Picking one of the chlorine-doped crystals by its substitution energy

Task: which of 14 chlorine-doped crystals has a substitution energy of 6.59 eV, within 0.20 eV? We calculate the substitution energy with r2SCAN in the unnamed code, one candidate at a time.

For each candidate, the distance to the site's neighbours is known from earlier work. Here are the values.

```
candidate,crystal structure,defect,mean distance to neighbours (Å)
Nb6AlSiC4,P-6m2,"Cl-doped, cell of 48 atoms",2.51
Na2SO4,Fddd,"Cl-doped, cell of 28 atoms",2.53
Ag4TeSe5,I4/m,"Cl-doped, cell of 30 atoms",2.87
Ti5Se4,I4/m,"Cl-doped, cell of 27 atoms",2.58
LiF,rock salt,"Cl-doped, cell of 54 atoms",2.22
AlAgTe2,I-42d,"Cl-doped, cell of 32 atoms",2.92
CdHg2Se2S,Cmc2_1,"Cl-doped, cell of 36 atoms",2.89
La2O3,P-3m1,"Cl-doped, cell of 30 atoms",2.75
AlMoB,Cmcm,"Cl-doped, cell of 30 atoms",2.17
Nb2CN,P-6m2,"Cl-doped, cell of 48 atoms",2.38
Zn3SeS2,P3m1,"Cl-doped, cell of 48 atoms",2.53
K6Si2O7,P2_1/c,"Cl-doped, cell of 30 atoms",2.36
Cu3AsSe4,I-42m,"Cl-doped, cell of 32 atoms",2.55
PbO2,Pa-3,"Cl-doped, cell of 24 atoms",2.61
```

We use a trend from earlier results. In chlorine-doped crystals, a larger distance to the site's neighbours usually comes with a lower substitution energy. The first candidate is Cl-doped Nb6AlSiC4. The calculation gives 2.78 eV. The result is too low, so we go to a smaller distance to the site's neighbours. The next candidate is Cl-doped AlMoB (distance to the site's neighbours 2.17 Å). We get 6.56 eV. This is the crystal we were looking for.